The isotopically pure lattice thermal conductivity at 300 K of RbYS2 (R-3m) as a function of pressure

For RbYS2 (R-3m), which pressure brings the isotopically pure lattice thermal conductivity at 300 K to 4.8 W/(m K), give or take 0.1 W/(m K)? We find out by running PET-OMAD-S in UPET. Only the settings 0, 0.5, 1 and 2 GPa can actually be computed here.

A first run at 0 GPa comes out at 4.2 W/(m K).

We started at the edge of the range and landed too low. From here the search can only go one way, so we try 1 GPa. This gives 4.8 W/(m K).

This lands close enough to 4.8 W/(m K), and we stop.